The following runs, performed with PBEsol in VASP 6.6.1, seek the pressure that brings the mean nearest-neighbour distance of MgO (rock salt) to 2.10 Å, with a tolerance of 0.01 Å. Calculations are available only at the following settings: 0, 5, 10 and 20 GPa.

The search begins at 5 GPa, where the result is 2.08 Å. So far the result is too low. It is known that pressure usually brings the atoms closer together. The search therefore moves to 0 GPa, which yields 2.10 Å. This value meets the target of 2.10 Å within the tolerance, which concludes the search.